We determine the biaxial strain in the (001) plane at which the band gap of Al4SnO8 (C2/m) reaches 3.453 eV, within 0.010 eV, using PBEsol calculations in the unnamed plane-wave code. Calculations are available only at -1.5, -0.75, 0, +0.75 and +1.5 %.

The first run, at -1.5 %, gives 3.628 eV.

At the extreme setting the first result was too high, which leaves settings on one side only. The next run, at 0 %, gave 3.518 eV.

The linear estimate from the last two runs places the target near +0.89 %. We run at +0.75 %, the closest available setting, and obtain 3.459 eV.

With this, the search for 3.453 eV is complete after three runs.